# Work function of Nb (bcc) as a function of thickness of a film with (110) faces, and where it meets the target

At what thickness of a film with (110) faces does the work function of Nb (bcc) come to 4.505 eV, within 0.004 eV? The runs below, done with PBE in CP2K, answer this. Keep in mind that we can run it at 4.7, 9.4, 14 and 18.7 Å, and at no other setting.

The first run was at 9.4 Å, with a result of 4.573 eV.

This is above the target, but a single run doesn't show which way to move. A second run at 4.7 Å gave 4.503 eV.

This result is close enough to 4.505 eV, so no further runs are needed. The search took two runs in total.